We look for the pressure at which LaScO3 (P3m1) has a density of 5.577 g/cm³. A deviation of up to 0.010 g/cm³ is accepted. Each run is an SCAN calculation with GPAW. Runs are only possible at 0, 1.5, 3 and 4.5 GPa.

The first run, at 0 GPa, gives 5.553 g/cm³. So far the result is too low. From physics, pressure raises the density. The next setting is chosen on the side this points to. 1.5 GPa gives 5.615 g/cm³. The target of 5.577 g/cm³ lies between the results for 0 GPa and 1.5 GPa. These two settings are neighbours. Neither result falls within the tolerance. The nearest is 0 GPa, at 5.553 g/cm³. A linear estimate puts the matching setting at about 0.6 GPa.